The task is to find, among 11 crystals that contain titanium, a crystal whose bulk modulus is 168.07 GPa, to within 5.00 GPa. Each candidate is calculated in turn with PET-OMAD-S in UPET.

We begin with what is already known. Earlier calculations provide the formation energy for every candidate, and these values are collected here.

```
candidate   structure  formation energy (eV/atom)
TiAl8CuRh2       Cmmm                      -0.326
Ti2Ru3Mo       P4/mmm                      -0.419
Ti2CuAg        P4/mmm                      -0.017
Ti3Al4Pt           Pm                      -0.504
TiNbAl2Ru4     P4/mmm                      -0.723
TiV2N          P4/nmm                      -0.997
TiTa2NbRu4       Cmmm                      -0.384
TiAlN           I-4m2                      -0.928
HfTi3C2N2        Pmm2                      -1.492
TiNb7N8          Pmmm                      -1.279
TiAlMo2        P4/mmm                      -0.069
```

For crystals that contain titanium, a higher formation energy has mostly gone together with a lower bulk modulus in earlier results. We use this to decide which candidate to try.

For the first candidate, HfTi3C2N2, the bulk modulus is 253.23 GPa. Too high. TiAlN, with a higher formation energy of -0.928 eV/atom, comes next. It yields 170.36 GPa. Since the result lies within the tolerance of the target, this is the crystal we were searching for.